We searched 14 films with (100) faces for a minimum direct gap of 4.1 eV within 0.1 eV, calculating one candidate at a time with HSE06 in the unnamed plane-wave code.

Earlier calculations give the mean nearest-neighbour distance of each candidate:

| candidate | crystal structure | film | mean nearest-neighbour distance (Å) |
|---|---|---|---|
| Sr2MgSb2(100) | Cmc2_1 | 9.5 Å | 2.98 |
| CdHgS2(100) | Pna2_1 | 14.3 Å | 2.50 |
| SrS3(100) | Aea2 | 16.9 Å | 2.30 |
| MgAg2GeTe4(100) | I-42m | 15.8 Å | 2.65 |
| Sr3SiO(100) | Pnma | 3.5 Å | 2.57 |
| SrB2C2(100) | I4/mcm | 10.8 Å | 1.74 |
| SrAlGaSe4(100) | P4/nbm | 11.5 Å | 2.52 |
| Cd2SiSnP4(100) | I-4 | 5.8 Å | 2.36 |
| ZnCd4Te4Se(100) | I-4m2 | 6.7 Å | 2.70 |
| Ga2O3(100) | Pbcn | 14.7 Å | 1.91 |
| Ag3AsS4(100) | Pmn2_1 | 7.7 Å | 2.29 |
| Ag2GeTeS2(100) | Imm2 | 6.2 Å | 2.35 |
| CdHg2Se2S(100) | Cmc2_1 | 19.2 Å | 2.58 |
| ZnHgSe2(100) | Pna2_1 | 7.2 Å | 2.45 |

Following earlier results for films with (100) faces, in which a larger mean nearest-neighbour distance mostly came with a smaller minimum direct gap, the choice is made accordingly.

For SrAlGaSe4(100), the first candidate, the result is 3.2 eV. Since the value is too low, we pick Ag3AsS4(100) with its smaller mean nearest-neighbour distance (2.29 Å) and obtain 2.7 eV. Contrary to the rule of thumb, Ag3AsS4(100) moved the result away from the target. The mean nearest-neighbour distance alone does not decide, and the search continues. Since the value is too low, we pick Ga2O3(100) with its smaller mean nearest-neighbour distance (1.91 Å) and obtain 4.1 eV. This lies close enough to the target of 4.1 eV, which makes this crystal the answer.